Which of 10 crystals of space group P3m1 that contain nitrogen has a density of 3.280 g/cm³, within 0.200 g/cm³? The density is determined for one candidate at a time with Quantum ESPRESSO using PBEsol. The mean atomic mass of every candidate is already known and is listed in the following table.

```
candidate,mean atomic mass (u)
YScBN3,31.1
NbCrCN,42.7
AlBN2,16.5
Ga3PN2,44.7
Al2WMoN4,48.7
ZrMoN2,53.8
ScAl4BN6,20.6
AlIn3N4,53.4
CdSiN2,42.1
HfV2WN4,65.0
```

Since earlier results for crystals of space group P3m1 that contain nitrogen show that those with a higher mean atomic mass mostly have a higher density, the mean atomic mass of each candidate offered a guide to where its density would lie.

YScBN3 is taken as the first candidate and yields 5.066 g/cm³. As the result exceeds the target, the search turns to a crystal with a lower mean atomic mass, namely ScAl4BN6 (20.6 u), and obtains 3.314 g/cm³. This crystal is therefore the one that was sought, and the search ended there.